### Screening crystals of three elements by estimated Vickers hardness

Which of 11 crystals of three elements has an estimated Vickers hardness of 3.86 GPa, within 0.20 GPa? Candidates are calculated one at a time, using MACE-MPA-0 in MACE. Earlier calculations give the mean nearest-neighbour distance of each candidate:

```json
[
  {"candidate": "Ga6P5N", "structure": "P31m", "mean nearest-neighbour distance (Å)": 2.216},
  {"candidate": "Al2In5Sb7", "structure": "R3m", "mean nearest-neighbour distance (Å)": 2.780},
  {"candidate": "Al3As2P", "structure": "I-4m2", "mean nearest-neighbour distance (Å)": 2.432},
  {"candidate": "SiSn5C6", "structure": "P31m", "mean nearest-neighbour distance (Å)": 2.072},
  {"candidate": "In3SbP2", "structure": "Imm2", "mean nearest-neighbour distance (Å)": 2.620},
  {"candidate": "In4As3N", "structure": "P-43m", "mean nearest-neighbour distance (Å)": 2.404},
  {"candidate": "Al8AsP7", "structure": "R3", "mean nearest-neighbour distance (Å)": 2.345},
  {"candidate": "Si5SnC6", "structure": "R3", "mean nearest-neighbour distance (Å)": 1.921},
  {"candidate": "Si7Ge8Sn", "structure": "Cm", "mean nearest-neighbour distance (Å)": 2.423},
  {"candidate": "GaInP2", "structure": "P-4m2", "mean nearest-neighbour distance (Å)": 2.475},
  {"candidate": "In2AsP", "structure": "R3m", "mean nearest-neighbour distance (Å)": 2.614}
]
```

The choice is guided by earlier results for crystals of three elements. There, a larger mean nearest-neighbour distance usually means a lower estimated Vickers hardness. Al8AsP7 is calculated first. It gives 6.01 GPa. The result exceeds the target. So the search moves to a larger mean nearest-neighbour distance, picking Al3As2P (2.432 Å). The result is 5.71 GPa. The result is too high. Next is GaInP2, with a larger mean nearest-neighbour distance (2.475 Å). It gives 5.47 GPa. Too high. In2AsP, with a larger mean nearest-neighbour distance of 2.614 Å, comes next. It yields 3.64 GPa. The search ends without a match. Based on the results so far and the rule that guided the search, the wanted crystal should have a mean nearest-neighbour distance between 2.475 Å and 2.614 Å. No untried candidate falls in that range. The closest result was that of In2AsP, at 3.64 GPa.